Screening crystals that contain oxygen by density

Which of 11 crystals that contain oxygen has a density of 8.0 g/cm³, within 0.2 g/cm³? We calculate the density with PBEsol in the unnamed plane-wave code, one candidate at a time.

Here are the candidates with their mean atomic mass, which is known in advance.

```
candidate	structure	mean atomic mass (u)
K2NiO2	I4/mmm	33.78
La2O3	P-62m	65.16
SnO2	Pa-3	50.24
Li4NbO4	I4/m	20.52
NaReO3	cubic perovskite	51.44
Cu2O	Pn-3m	47.70
Al2O3	R-3	20.39
MgO	P6_3/mmc	20.15
GaO	R-3m	42.86
Ta2O5	Pmmm	63.13
Sn2O	Pn-3m	84.47
```

The choice of candidate is guided by earlier results for crystals that contain oxygen, in which a higher mean atomic mass mostly came with a higher density. A first calculation for Li4NbO4 gives 3.2 g/cm³. Since the result is below the target, we look for a higher mean atomic mass. Ta2O5, at 63.13 u, gives 8.1 g/cm³. This crystal is the one we were looking for, so the search ends after two runs.